At which share of Sb replaced by As does the lattice parameter a of InAlSb2 (P-4m2) reach 4.406 Å, within 0.020 Å? We answer this with PBEsol calculations in VASP. The calculations cover only the settings 0, 25, 50, 75 and 100 %.

We start the search at 0 %, which gives 4.481 Å.

An extreme setting starts the search, and its result exceeds the target. This leaves candidates on one side only. Among them, 25 % comes next and gives 4.401 Å. This lies within the tolerance, and the search ends after two runs.